How the band gap of Ga2TeSe (P3m1) responds to strain along [11-20] under uniaxial stress

The aim is to find the strain along [11-20] under uniaxial stress at which the band gap of Ga2TeSe (P3m1) reaches 0.281 eV, within 0.030 eV. Calculations with HSE06@PBE in GPAW 26.7.0 answer this. All calculations start from structures that PBE+D3(BJ) had already relaxed. The set of possible settings was limited to -1.6, -0.8, 0, +0.8 and +1.6 %.

The starting point is 0 %. It gives 0.619 eV. The result is above the target. With only one point, the direction is unknown. A run at +0.8 % gives 0.479 eV. The last two runs suggest, on a straight line, a setting of about +1.93 %. The closest available choice is +1.6 %, which gives 0.287 eV. The result is within the tolerance. No further runs are needed.

For reference, every run from this screening is given below. The rows follow the order of execution.

```
strain (%)  band gap (eV)
0                   0.619
0.8                 0.479
1.6                 0.287
```